# The minimum optical phonon frequency of crystals of space group Pmm2 and the choice of a crystal

Calculations with PET-MAD-S 1.6 in UPET, one candidate at a time, are to find which of 10 crystals of space group Pmm2 has a minimum optical phonon frequency of 143.5 cm⁻¹ within 4.0 cm⁻¹.

The table below lists the bulk modulus of every candidate, taken from earlier calculations.

| candidate | bulk modulus (GPa) |
|---|---|
| TiWC2 | 271.9 |
| KYPt2As2 | 71.3 |
| Al5InP6 | 76.9 |
| SrZr2PbS6 | 49.7 |
| NbWSiC | 232.4 |
| GaInSbAs | 51.2 |
| Ta2SiC | 205.8 |
| Al3InSbP3 | 67.2 |
| In4Sb3P | 47.2 |
| TaNb3Bi4 | 122.2 |

The choice is guided by earlier results for crystals of space group Pmm2, in which the minimum optical phonon frequency is mostly higher where the bulk modulus is higher. The calculation for GaInSbAs, taken first, yields 57.8 cm⁻¹. This result is too low, so a crystal with a higher bulk modulus is taken next: NbWSiC, with a bulk modulus of 232.4 GPa. It gives 144.0 cm⁻¹. The crystal sought is thus found, its value meeting the target of 143.5 cm⁻¹ within the tolerance.